## Finding the biaxial strain in the (100) plane that gives MoSeS (C2/m) a wanted effective hole mass

Question: at what biaxial strain in the (100) plane is the effective hole mass of MoSeS (C2/m) equal to 0.69 mₑ, within 0.01 mₑ? Method: LDA calculations with CP2K 2026.2. The choice is limited to -2, -1, 0, +1 and +2 %, the only settings at which runs can be made.

Start with 0 %: the result is 0.80 mₑ. The value is too high. With only one run we cannot yet tell which direction lowers it, so a second run follows at -2 %: 0.95 mₑ. A linear estimate from the last two runs points to about +1.5 %, so we run at +1 %, the closest setting, and get 0.74 mₑ. From the last two runs, a linear estimate puts the target at about +1.7 %. At +2 %, the nearest available setting, the result is 0.69 mₑ. This meets the target within the tolerance, and the search ends.

Here are all the runs from this text, in the order they were carried out.

```
strain (%)  hole mass (mₑ)
0                     0.80
-2                    0.95
1                     0.74
2                     0.69
```